Calculations with MACE-MPA-0 in MACE were used to determine at which share of Se replaced by S the formation energy of Ga2TeSe (single layer) came to -0.480 eV/atom, within 0.001 eV/atom. Runs could be performed only at 0, 33.3, 66.7 and 100 %.

The first value obtained, at 33.3 %, was -0.475 eV/atom. The value was too high. Since one run alone did not show which way to go, a second run followed at 0 %, giving -0.472 eV/atom.

Drawing a straight line through the last two results placed the target near 89 %. The closest setting available was 100 %, and it gave -0.480 eV/atom. Since this fell within the tolerance, the search stopped after three runs.